At what biaxial strain in the (0001) plane does Cs2TiF6 (P-3m1) reach a strain normal to the plane of -1.254 %, within 0.100 %? Calculations with WC in SIESTA 5.4.2 can answer that, as follows. Runs can be set up at -1.5, -0.75, +0.75 and +1.5 %, but not at any setting other than these.

The first run, at +0.75 %, gives -0.641 %. So far the result is too high, and because a crystal that is stretched in a plane usually gets thinner across it, the search moves to +1.5 %. That run gives -1.290 %. This result is close enough to -1.254 %, and the search ends after two runs. For reference, interpolation between the runs puts exactly -1.254 % at about +1.458 %.